It is to be determined at which pressure a volume per atom of 14.435 Å³ ± 0.090 Å³ is obtained for Cu2AgSn (F-43m). PET-OMat-S calculations are run in UPET 0.3.1 for this. The runs are restricted to 0, 4, 8 and 16 GPa.

At 0 GPa, a value of 16.372 Å³ is found in the first run. Because pressure lowers the volume per atom, a value that is too high indicates on which side the next setting should lie. The setting 4 GPa was taken and yielded 15.755 Å³. Linear estimation from the last two runs points to about 12.6 GPa, so 16 GPa is used as the nearest setting. This yields 14.477 Å³. The result lies close enough to the target, and no further runs are needed. In total, three runs were made.